At what share of In replaced by Sc does the band gap of AlGa4In3As8 (Pm) come to 1.267 eV, within 0.040 eV? Calculations with G0W0@r2SCAN in VASP 6.6.1 provide the answer. The crystal structures were relaxed beforehand with a different method, HSE06. I could run the calculations only at the following settings: 0, 33.3, 66.7 and 100 %.

At 0 %, the first calculation yielded 0.729 eV. At the extreme setting used first, the result came out too low. This left settings on one side only, and the following run, at 66.7 %, gave 1.274 eV. Since this value lies within the tolerance, no further runs were needed, and the search took two runs in total. Between the runs, the value of 1.267 eV would be met exactly at roughly 65.8 %.